Using VASP at the PBEsol level, I search for the share of Ba replaced by Sr that brings the static permittivity of Ba2HN (P-3m1) to 19.8, with a tolerance of 0.3. The settings available to me were 0, 33.3, 50 and 83.3 %, and I have no results in between.

I start at 83.3 % and obtain 16.4.

I began at an extreme of the setting range and obtained a value below the target. That left settings on one side only, and I continued with 33.3 %, which yielded 20.0.

The result agrees with 19.8 within the tolerance, which concluded the search. In total I made two runs.